The search covers 11 films that contain gallium and looks for an ionisation energy of 5.3 eV, allowing 0.1 eV. Candidates are calculated singly with PBE+D3(BJ), using Quantum ESPRESSO. Before these calculations, the crystal structures had been relaxed with a different method, PBEsol. The following table gives the band gap of the candidates, taken from calculations made earlier.

| candidate | crystal structure | film | band gap (eV) |
|---|---|---|---|
| GaN(110) | zinc blende | 11.1 Å | 1.60 |
| GaInSbN(11-20) | P3m1 | 7.7 Å | 0.20 |
| Li2Ga2SeS3(11-20) | – | 8 Å, Se at the surface | 2.00 |
| LiGaS2(11-20) | – | 8 Å, S at the surface | 2.15 |
| Li2Ga2S3O(11-20) | – | 8 Å, O at the surface | 2.29 |
| Al2GaAs2P(11-20) | P3m1 | 7.9 Å | 1.12 |
| AlGaSbAs(11-20) | R3m | 8.3 Å | 0.80 |
| Li2Ga2TeS3(11-20) | – | 8 Å, Te at the surface | 1.73 |
| Ga2PN(11-20) | P3m1 | 7.0 Å | 1.13 |
| GaAlSb2(11-20) | P3m1 | 8.7 Å | 0.95 |
| GaInP2(100) | Pmn2_1 | 4.0 Å | 1.84 |

Among films that contain gallium, earlier results show that those with a larger band gap mostly have a higher ionisation energy. This guides the choice of the next candidate. Beginning with GaAlSb2(11-20), the workflow obtains an ionisation energy of 4.9 eV. Since the result lies below the target, a crystal with a larger band gap is taken next: GaN(110), at 1.60 eV, which gives 5.7 eV. The linear estimate from the last two results is a band gap of about 1.27 eV. Among those left, Ga2PN(11-20) lies closest (1.13 eV) and gives 5.3 eV. Since the result lies within the tolerance around the target of 5.3 eV, this crystal is the one sought, and the search is complete.